**Finding a wanted effective hole mass among crystals that contain tungsten**

This section searches 9 crystals that contain tungsten for a crystal with an effective hole mass of 1.54 mₑ, allowing a deviation of 0.06 mₑ. Calculations with vdW-DF-cx in SIESTA 5.4.2 are carried out for one candidate after another. The table below lists the band gap of each candidate, taken from earlier calculations.

| candidate | structure | band gap (eV) |
|---|---|---|
| Li2HfWO6 | R3 | 3.03 |
| CrWO6 | Amm2 | 0.98 |
| Li2WSnO6 | R3 | 2.46 |
| Li2TiWO6 | R3 | 2.82 |
| W4Te3S5 | Pm | 0.38 |
| WSeS | P-6m2 | 0.85 |
| Li2ZrWO6 | R3 | 3.08 |
| WSeS | Cm | 0.90 |
| WTeS | R3m | 0.55 |

The choice is guided by earlier results for crystals that contain tungsten, in which a larger band gap was mostly accompanied by a larger effective hole mass.

1. For the first candidate, Li2WSnO6, the calculated effective hole mass is 2.83 mₑ.
2. Because the last result is too high, the search moves to a crystal with a smaller band gap, namely WTeS (0.55 eV). The result is 0.81 mₑ.
3. Drawing a straight line through the two most recent results points to a band gap near 1.24 eV. Among the crystals left, CrWO6, at 0.98 eV, is nearest, and its result is 1.51 mₑ.

Since this result is within the tolerance of the target value, the search among the candidates is complete.